# Screening crystals that contain cadmium for a given minimum direct gap

The search looks among 11 crystals that contain cadmium for one with a minimum direct gap of 3.3 eV, within 0.1 eV. Each candidate is calculated in turn with PBEsol in Quantum ESPRESSO. Earlier calculations provide the formation energy of all candidates. They are collected in the table below.

| candidate | formation energy (eV/atom) |
|---|---|
| ZnCd2F6 (P-3m1) | -2.16 |
| Mg2ZnCdO4 (P4mm) | -1.92 |
| MgZn2CdSe4 (Pm) | -0.75 |
| MgGa4CdO8 (F-43m) | -1.96 |
| ZnCdW2O8 (P2) | -1.93 |
| MgCd4Te5 (R3m) | -0.46 |
| Cs2CdS2O6 (R-3m) | -1.60 |
| ZrCdO3 (R-3) | -2.51 |
| ZnCd3Se2S2 (R3m) | -0.60 |
| Mg3Zn2CdTe6 (P3m1) | -0.58 |
| ZnCd3S4 (P3m1) | -0.65 |

In crystals that contain cadmium, the formation energy and the minimum direct gap mostly move in opposite directions, as earlier results show. Those with a higher formation energy thus tend to have a smaller minimum direct gap. This guided the search.

The search starts with ZnCd3S4. The result is 1.1 eV. The value is too low. The search moves to a lower formation energy. ZnCd2F6, with -2.16 eV/atom, gives 3.3 eV. This crystal is therefore the one sought.